**Locating a desired band gap among films that contain scandium**

Using PBEsol in Quantum ESPRESSO, the band gap was computed candidate by candidate to find, among 12 films that contain scandium, one at 0.8 eV within 0.1 eV.

The mean nearest-neighbour distance of each candidate, known from earlier calculations, is listed below.

```
candidate            crystal structure                    film  mean nearest-neighbour distance (Å)
ScTaPt2(010)                      Amm2                   8.7 Å                               2.6526
Sc3Pb(100)                      I4/mmm                   4.3 Å                               3.0156
ScNbO4(100)                     Pmn2_1                   8.5 Å                               1.8909
Sc2Ga5In3N10(11-20)                  –  8 Å, Sc at the surface                               1.9558
Sc2O3(0001)                      P-3m1                   5.5 Å                               2.1096
Sc3In2N5(100)                     C2/m                   4.7 Å                               2.0532
ScC(001)                     rock salt                   9.3 Å                               2.2851
ScAlN2(11-20)                     P3m1                   8.3 Å                               1.9011
ScAlInN3(010)                     Imm2                   6.7 Å                               2.1335
ScBS3(100)                       I-4m2                   5.1 Å                               2.0671
ScNbSi4(110)                      F222                   6.4 Å                               2.4680
YScInN3(110)                      I4mm                   4.7 Å                               2.2053
```

Among films that contain scandium, a larger mean nearest-neighbour distance had mostly gone with a smaller band gap in earlier results, and this was used to select the next candidate.

We began with ScNbSi4(110), which gave 0.0 eV. To raise the result, we selected ScC(001), whose mean nearest-neighbour distance of 2.2851 Å was smaller, and obtained 0.0 eV. The result fell short of the target, so a candidate with a smaller mean nearest-neighbour distance was calculated next. For ScBS3(100), with 2.0671 Å, the result was 0.0 eV. As the result was too low, ScNbO4(100) followed, with a smaller mean nearest-neighbour distance of 1.8909 Å. It gave 2.5 eV. A linear estimate from the last two results indicated a mean nearest-neighbour distance of about 2.0107 Å. The nearest remaining candidate, Sc3In2N5(100) (2.0532 Å), yielded 0.0 eV. The last two results, joined by a straight line, pointed to a mean nearest-neighbour distance of about 2.0013 Å. Among those left, Sc2Ga5In3N10(11-20) was closest at 1.9558 Å, and it gave 1.4 eV. The interval from 1.9558 Å to 2.0532 Å in mean nearest-neighbour distance was indicated by the results and the search rule as the location of the wanted crystal. No untried candidate lay within it, so the search was closed. The closest computed value was that of Sc2Ga5In3N10(11-20), 1.4 eV.